What biaxial strain in the (0001) plane gives V2SiC (R-3m) a volume per atom of 11.43 Å³, within 0.01 Å³? PBEsol calculations in GPAW provide the answer. Calculations are available only at 0, +0.75, +1.5 and +2.25 %.

At +1.5 %, the first run gives 11.53 Å³. So far the result is too high, and stretching a crystal usually gives it more volume. The search therefore continues with +0.75 %, giving 11.43 Å³. The result is within the tolerance, and no further run is needed.